For CdSnBr4 (C2/m), the aim is to locate the share of Br replaced by I at which the mean nearest-neighbour distance equals 2.900 Å within 0.010 Å. The runs below were done with rev-vdW-DF2 in VASP. For this question the available runs cover 0, 25, 50, 75 and 100 % only.

The search begins at 25 %, where the result is 2.869 Å.

The value lies below the target. With only one point it is unclear in which direction to move, so the next run is at 0 %. It gives 2.848 Å.

The last step went the wrong way, so the next run is at 75 %, on the other side, and gives 2.968 Å.

With the target bracketed by the runs at 25 % and 75 %, a setting in between, 50 %, is chosen, and it yields 2.922 Å.

This search does not end in a match. The results for the neighbouring settings 25 % and 50 % lie on either side of the target of 2.900 Å, each outside the tolerance. The nearer is 50 % at 2.922 Å. By linear interpolation, the target corresponds to about 40 %.